Our aim is to tune the biaxial strain in the (110) plane until the mean nearest-neighbour distance of YNi2B2C (I4/mmm) equals 1.843 Å within 0.002 Å, with every step computed using PBE in GPAW 26.7.0. For this question we are restricted to runs at -1.5, 0, +1.5 and +3 %.

The first run, at 0 %, gives 1.861 Å. The result up to this point is too high. It is known that stretching a crystal usually moves its atoms apart, so the setting has to be shifted accordingly, and with -1.5 % the calculation gives 1.844 Å. Since this is within the tolerance, no further runs are needed, and the search ends after two runs.